## Which share of Cu replaced by Pt gives Cu4Ag3 (I4/mmm) the wanted mean nearest-neighbour distance

At what share of Cu replaced by Pt does the mean nearest-neighbour distance of Cu4Ag3 (I4/mmm) reach 2.776 Å, within 0.010 Å? Calculations with MACE-MPA-0 in MACE answer the question. The calculations could be run only at 0, 25, 50, 87.5 and 100 %.

We start at 25 %. The result is 2.667 Å. The value is too low. One run cannot tell us the direction, so we try 0 % next. The result is 2.625 Å.

Drawing a straight line through the last two results points to about 90 %. The closest setting we can use is 87.5 %. It gives 2.779 Å. This result is close enough to the target of 2.776 Å. The search is over after three runs.